Tuning WMoO6 (P2_1/m) to a wanted volume per atom by varying the biaxial strain in the (001) plane

At what biaxial strain in the (001) plane does WMoO6 (P2_1/m) reach a volume per atom of 12.904 Å³, to within 0.010 Å³? Calculations with rVV10 in the unnamed code can settle this. For this one, runs can be done at -2, -1, 0, +1 and +2 % and nowhere in between.

I started at −1 %, which gives 12.823 Å³. The value so far is too low. Since stretching a crystal usually gives it more volume, the next setting to try is +1 %, and that gives 12.945 Å³. Fitting a straight line to the last two runs suggests +0.3 %. The closest setting on offer is 0 %, and the result is 12.878 Å³. So the search finishes without a setting that works. The target 12.904 Å³ lies between the values for the adjacent settings 0 % and +1 %, and neither is within tolerance. 0 % is the nearer of the two at 12.878 Å³. Drawing a straight line between them gives an estimate of about +0.4 %.